### Share of Si replaced by Ge and the longitudinal speed of sound of Si (I4/mmm)

Using Tersoff in LAMMPS 22 Jul 2025, I searched for the share of Si replaced by Ge at which Si (I4/mmm) has a longitudinal speed of sound of 7.978 km/s, within 0.200 km/s. Calculations are possible at 0, 37.5, 62.5, 87.5 and 100 % only, and at no other setting.

My first run was at 37.5 %, and the result is 6.378 km/s. The value is too low. With a single run the direction is not yet clear, so I tried 87.5 % next, which gives 5.204 km/s.

The last step went the wrong way, so I ran 0 %, on the other side. It gives 8.029 km/s. I accepted this value, since it lies within the tolerance, and made no further runs.